## Selecting a crystal by its effective electron mass from among crystals that contain aluminium

Which of the 8 crystals that contain aluminium reaches an effective electron mass of 0.27 mₑ, within 0.02 mₑ? The candidates are calculated in turn with WC, using SIESTA. All structures were first relaxed with r2SCAN, and the calculations were then performed on them. The table below lists the band gap of every candidate, taken from earlier calculations.

| candidate | band gap (eV) |
|---|---|
| Al2InB3As6 (Cm) | 0.312 |
| BaAlBO3F2 (P-62c) | 6.357 |
| LuYScAlO6 (R3) | 4.300 |
| Al2Ga3InAs6 (Cm) | 0.519 |
| Al2Ga3InN6 (Cm) | 1.702 |
| Al2Ga3InP6 (Cm) | 1.302 |
| LaLuScAlO6 (R3) | 3.761 |
| Y2AlGa3N6 (Cm) | 1.651 |

Since earlier results for crystals that contain aluminium show that a larger band gap mostly comes with a larger effective electron mass, the candidates are chosen with this in mind.

The calculation for Al2Ga3InP6, the first candidate, yields 0.21 mₑ.

This is too low, so a crystal with a larger band gap is chosen next: Y2AlGa3N6, with a band gap of 1.651 eV. It gives 0.28 mₑ.

Since this is within the tolerance, this crystal is the one that was looked for.